Searching crystals of space group Cm for a chosen formation energy

We look for a crystal with a formation energy of −0.41 eV/atom within 0.10 eV/atom among 12 crystals of space group Cm. Each candidate gets its own MACE-MPA-0+D3(BJ) calculation in MACE. Earlier calculations give the mean nearest-neighbour distance of each candidate, as the following table lists.

```json
[
  {"candidate": "In2SeS", "mean nearest-neighbour distance (Å)": 2.57},
  {"candidate": "Ga3InS4", "mean nearest-neighbour distance (Å)": 2.37},
  {"candidate": "MgCd2HgSe4", "mean nearest-neighbour distance (Å)": 2.61},
  {"candidate": "HfIn2SiO7", "mean nearest-neighbour distance (Å)": 1.84},
  {"candidate": "LaY2AlO6", "mean nearest-neighbour distance (Å)": 2.08},
  {"candidate": "Zn2Al3InO8", "mean nearest-neighbour distance (Å)": 1.92},
  {"candidate": "Lu4S5O", "mean nearest-neighbour distance (Å)": 2.47},
  {"candidate": "Li3AuH4O4", "mean nearest-neighbour distance (Å)": 1.33},
  {"candidate": "Mg2SiGeO6", "mean nearest-neighbour distance (Å)": 1.82},
  {"candidate": "In3Sb3Te4SeS4", "mean nearest-neighbour distance (Å)": 2.75},
  {"candidate": "Al2In2PN3", "mean nearest-neighbour distance (Å)": 2.02},
  {"candidate": "Ba2SrTi3O9", "mean nearest-neighbour distance (Å)": 2.06}
]
```

To choose candidates, we use a trend from earlier results: among crystals of space group Cm, a larger mean nearest-neighbour distance mostly comes with a higher formation energy.

A first calculation for Mg2SiGeO6 yields −2.55 eV/atom. The result falls short of the target. Next comes In2SeS, whose mean nearest-neighbour distance is larger at 2.57 Å, and it yields −0.56 eV/atom. A straight line through the last two results places the target at a mean nearest-neighbour distance of about 2.63 Å. Among the remaining candidates, MgCd2HgSe4 comes nearest, with 2.61 Å, and gives −0.64 eV/atom. With MgCd2HgSe4, the value moves the wrong way, which shows that the mean nearest-neighbour distance is not the only factor. We keep searching. We need a larger mean nearest-neighbour distance and take In3Sb3Te4SeS4, with 2.75 Å. It returns −0.35 eV/atom. With this the target −0.41 eV/atom is reached, and this crystal is our answer. The search uses four runs.